**Which of the crystals that contain iron has the mean nearest-neighbour distance I want?**

Using PBEsol in VASP, I searched 10 crystals that contain iron for a mean nearest-neighbour distance of 2.5113 Å, within 0.0090 Å, one calculation at a time.

The table gives the mean atomic mass of each candidate, which I knew beforehand:

| candidate | mean atomic mass (u) |
|---|---|
| Fe2Co3Ni (Pmm2) | 58 |
| Li4Fe4As3P (Amm2) | 42 |
| Fe3Co2Ni7 (Amm2) | 58 |
| Y2MnFePb2 (P-4m2) | 117 |
| GaFe2Ir (Heusler) | 93 |
| FeCoPd (Imm2) | 74 |
| FeCoO2 (P3m1) | 37 |
| Al3FeNi2 (P-3m1) | 42 |
| Sr2Fe2S2OF2 (I4/mmm) | 45 |
| Fe2Co3Ni3 (P-4m2) | 58 |

To pick the next candidate, I leaned on a pattern seen in earlier results for crystals that contain iron: where the mean atomic mass is higher, the mean nearest-neighbour distance is mostly larger as well.

I began with FeCoO2 and got 2.0963 Å. Falling short of the target, I turned to a crystal with a higher mean atomic mass, GaFe2Ir at 93 u. It gives 2.5380 Å. That is too high, so next comes a crystal with a lower mean atomic mass: FeCoPd, with 74 u. It gives 2.5139 Å. This is the crystal I was looking for, and the search ends after three runs.